The question here is which of 16 films with (10-10) faces reaches a surface energy of 1.009 J/m², give or take 0.090 J/m². We calculated the surface energy one candidate at a time, using MACE-MPA-0 in MACE.

For each candidate, the mean nearest-neighbour distance is known from previous calculations:

| candidate | crystal structure | film | mean nearest-neighbour distance (Å) |
|---|---|---|---|
| MnPtTe2(10-10) | P-3m1 | 14.8 Å | 2.7839 |
| LiCd(10-10) | R-3m | 6.1 Å | 2.9395 |
| MoN(10-10) | P6_3/mmc | 7.4 Å | 2.1159 |
| AlNi(10-10) | R-3m | 3.9 Å | 2.4019 |
| Zn2CdHg3Se3S3(10-10) | P31m | 18.5 Å | 2.4676 |
| ReB2(10-10) | P6_3/mmc | 5.0 Å | 1.8957 |
| NiS(10-10) | NiAs type | 6.0 Å | 2.3306 |
| PbSnS2(10-10) | R-3m | 7.3 Å | 2.6906 |
| Sn3Se2S(10-10) | P-3m1 | 3.6 Å | 2.6993 |
| NiAu(10-10) | R-3m | 4.1 Å | 2.5293 |
| TaSiC2(10-10) | P6_3mc | 13.9 Å | 1.9306 |
| Ti2NbN3(10-10) | P-3m1 | 7.8 Å | 2.0188 |
| ScAuGe(10-10) | P6_3mc | 3.7 Å | 2.6690 |
| VGaC2(10-10) | P6_3mc | 5.7 Å | 1.8902 |
| InSb(10-10) | wurtzite | 4.0 Å | 2.8580 |
| AuSn(10-10) | NiAs type | 11.5 Å | 2.8415 |

To pick candidates, we used a trend from earlier results for films with (10-10) faces. There, a larger mean nearest-neighbour distance mostly comes with a lower surface energy. We started with InSb(10-10), which gives 0.327 J/m². That falls short of the target. Moving to a smaller mean nearest-neighbour distance, we tried NiAu(10-10) at 2.5293 Å, which gives 1.059 J/m². This matches 1.009 J/m² within the tolerance, so the search is over.